Calculations with PBEsol in GPAW 26.7.0 are used to find the biaxial strain in its plane at which the ionisation energy of Hf4Se3S5 (single layer) matches 5.60 eV, with a tolerance of 0.02 eV. Runs were possible at -2.4, -1.2, 0, +1.2 and +2.4 % only, and the discussion below is confined to these settings.

The first calculation, at 0 %, gives 5.84 eV.

As the value exceeds the target and the direction of change is not yet known, a second run is carried out at -2.4 %. It gives 5.60 eV. The value of 5.60 eV obtained at -2.4 % meets the target. The search thus concludes after two runs.